We want the biaxial strain in the (001) plane at which the mean nearest-neighbour distance of Al5AsP4 (I-4) comes to 2.354 Å, give or take 0.001 Å, and we are finding it with PET-OMAD-S in UPET 0.3.1. Only -3, -2, -1 and 0 % are open to us as settings for the runs.

At 0 %, the starting point, the result is 2.377 Å. Our current value is too high, and stretching a crystal usually moves its atoms apart. That tells us which side to search, so the next setting was -1 %, giving 2.369 Å.

A straight line through the last two runs reaches the target at about -2.9 %. The nearest setting we can use is -3 %, which gives 2.354 Å. With that inside the tolerance, we can stop. The search used three runs altogether.